Selection of films that contain tellurium by minimum direct gap

Calculations with PBE in VASP 6.6.1 are used to search 12 films that contain tellurium for a minimum direct gap of 1.732 eV, within 0.050 eV. One candidate is calculated at a time. For each candidate, the mean nearest-neighbour distance is already known from previous calculations and is listed below.

```json
[
  {"candidate": "CsKTe3(110)", "crystal structure": "Cmc2_1", "film": "20.8 Å", "mean nearest-neighbour distance (Å)": 3.18},
  {"candidate": "Cd5TeSe4(100)", "crystal structure": "I-4m2", "film": "8.9 Å", "mean nearest-neighbour distance (Å)": 2.66},
  {"candidate": "BaTe(110)", "crystal structure": "rock salt", "film": "7.5 Å", "mean nearest-neighbour distance (Å)": 3.48},
  {"candidate": "CdTe(11-20)", "crystal structure": "wurtzite", "film": "7.0 Å", "mean nearest-neighbour distance (Å)": 2.81},
  {"candidate": "MgTe(10-10)", "crystal structure": "P6_3mc", "film": "12.0 Å", "mean nearest-neighbour distance (Å)": 2.75},
  {"candidate": "ZnCd2Te2S(010)", "crystal structure": "Cm", "film": "8.8 Å", "mean nearest-neighbour distance (Å)": 2.51},
  {"candidate": "Sb4Te5Se(010)", "crystal structure": "C2/m", "film": "8.5 Å", "mean nearest-neighbour distance (Å)": 2.78},
  {"candidate": "Sn2TeSe(11-20)", "crystal structure": "R-3m", "film": "4.4 Å", "mean nearest-neighbour distance (Å)": 2.83},
  {"candidate": "Zn4CdTeS4(010)", "crystal structure": "R3m", "film": "8.0 Å", "mean nearest-neighbour distance (Å)": 2.36},
  {"candidate": "AgSbTeSe(11-20)", "crystal structure": "P3m1", "film": "8.5 Å", "mean nearest-neighbour distance (Å)": 2.71},
  {"candidate": "TeO2(001)", "crystal structure": "P2_12_12_1", "film": "13.2 Å", "mean nearest-neighbour distance (Å)": 1.89},
  {"candidate": "SnTe(001)", "crystal structure": "rock salt", "film": "9.6 Å", "mean nearest-neighbour distance (Å)": 3.10}
]
```

Within films that contain tellurium, earlier results show a smaller minimum direct gap for most of those with a larger mean nearest-neighbour distance. This serves as a guide in choosing among the candidates. Starting with ZnCd2Te2S(010), the calculation yields a minimum direct gap of 1.589 eV. The result lies below the target, so Zn4CdTeS4(010) is taken next because of its smaller mean nearest-neighbour distance of 2.36 Å. It gives 1.684 eV. This crystal matches the target of 1.732 eV within the tolerance. The search ends after two runs.